Finding the biaxial strain in its plane that gives VSbN2Cl2 (single layer) the wanted film height

We seek the biaxial strain in its plane at which VSbN2Cl2 (single layer) attains a film height of 6.179 Å to within 0.010 Å, determining it through PBEsol calculations in VASP. In practice this question can only be addressed at -1.6, -0.8, 0, +0.8 and +1.6 %, since these are the only settings at which runs are possible.

The search begins at −0.8 %, where the result is 6.266 Å. Being too high, the value calls for a second run to find the direction, and at 0 % this yields 6.203 Å. The last step did not go far enough, so the search advances to +0.8 %, obtaining 6.144 Å. Although the neighbouring settings 0 % and +0.8 % bracket the target of 6.179 Å, neither result lies within the tolerance, so no setting meets the requirement. Of the two, 0 % comes closest with 6.203 Å, and linear interpolation places the target at about +0.33 %.

Each of the calculations discussed above is listed in the table that follows, in the order in which it was run.

\begin{tabular}{lr}
\hline
strain (\%) & height (Å) \\
\hline
-0.8 & 6.266 \\
0 & 6.203 \\
0.8 & 6.144 \\
\hline
\end{tabular}